Which of the crystals that contain magnesium has the wanted minimum direct gap

Among 12 crystals that contain magnesium, we look for a minimum direct gap of 3.04 eV within 0.20 eV. Candidates are run one after another, with PBE in GPAW.

Here is the formation energy of each candidate, taken from earlier calculations.

```
candidate                 formation energy (eV/atom)
KMgF3 (cubic perovskite)                       -3.27
MgCd3O4 (Cm)                                   -1.39
MgZnCl4 (I4_1/amd)                             -1.13
Ca3MgF8 (Cmmm)                                 -3.74
MgCdCo4O8 (F-43m)                              -1.26
MgSiO3 (R-3)                                   -2.65
MgZn2CdTe4 (Pm)                                -0.55
Mg5CdO6 (C2/m)                                 -2.36
BaSrMg4Sb4 (P-3m1)                             -0.77
Mg6Se5S (P3m1)                                 -1.29
BaCaMgTeO6 (F-43m)                             -2.22
Mg2ZnS3 (P-3m1)                                -1.12
```

Earlier results show a trend for crystals that contain magnesium. A higher formation energy usually comes with a smaller minimum direct gap. We choose candidates with this in mind.

The first candidate is MgSiO3. Its minimum direct gap comes out as 5.96 eV. The value is above the target. We move to a higher formation energy and try MgCd3O4 (-1.39 eV/atom), which gives 0.34 eV. A straight line through the last two results puts the target at a formation energy of about -2.00 eV/atom. Of the remaining crystals, BaCaMgTeO6 comes nearest (-2.22 eV/atom). It gives 2.24 eV. From the last two results, a straight line gives about -2.57 eV/atom for the formation energy. We take Mg5CdO6 (-2.36 eV/atom) and get 3.05 eV. That matches 3.04 eV. The search ends after four runs.